Consider AlBPN (P-6m2). Calculations with PBE+D3(BJ) in VASP are used to find the biaxial strain in the (0001) plane at which its mean nearest-neighbour distance equals 1.811 Å, to within 0.002 Å. Runs are available only at -0.75, 0, +0.75 and +1.5 %, and no intermediate settings may be used.

We begin at 0 % and obtain 1.825 Å.

At this stage the value is too high. It is known that stretching a crystal usually moves its atoms apart, and so the setting -0.75 % should bring the value closer to the target. The run gives 1.811 Å. This is within the tolerance of the target, so the search ends here.